The task is set for FePd (P4/mmm). At which pressure does its Fermi velocity come to 4.99 ×10⁵ m/s, within 0.01 ×10⁵ m/s? Calculations with PBE in FLEUR are used to answer this. The crystal structures were relaxed beforehand with PBEsol. This is a different method. Calculations can be carried out at 0, 2.5, 5, 7.5 and 10 GPa, and at no other settings.

The search is started at 0 GPa. The result is 4.80 ×10⁵ m/s. Too low a value was returned by the first run. That run had been made at an extreme setting. For this reason the remaining candidates all lie on one side, and 2.5 GPa is taken next. The result is 4.86 ×10⁵ m/s. The last two runs are joined by a straight line. It meets the target at about 7.9 GPa. At 7.5 GPa, the nearest setting, 4.95 ×10⁵ m/s is found. From a linear estimate, the target is expected near 9.7 GPa. So 10 GPa is used, as the closest setting. The result is 4.99 ×10⁵ m/s. The tolerance is met, so no further runs are needed.